Which of 9 crystals of space group P6_3mc has a band gap of 4.10 eV, within 0.10 eV? Candidates are calculated one at a time with r2SCAN+rVV10 in VASP. Relaxation of the structures was done separately, with r2SCAN, ahead of these runs.

Already available for every candidate is the mean atomic mass, listed here.

| candidate | mean atomic mass (u) |
|---|---|
| SnC | 65.36 |
| YAuSn | 134.86 |
| ZnTe | 96.49 |
| TaC | 96.48 |
| ZnO | 40.69 |
| ZnS | 48.72 |
| ZnSe | 72.18 |
| ZrC | 51.62 |
| GaAl3N4 | 25.84 |

Among crystals of space group P6_3mc, a higher mean atomic mass has mostly gone with a smaller band gap in earlier results, so the choice is made with that in mind.

Starting with YAuSn, the result is 0.00 eV. Below target, so the next pick is GaAl3N4, whose mean atomic mass, 25.84 u, is lower. Result: 4.14 eV. This is the crystal we were looking for, so the search stops here.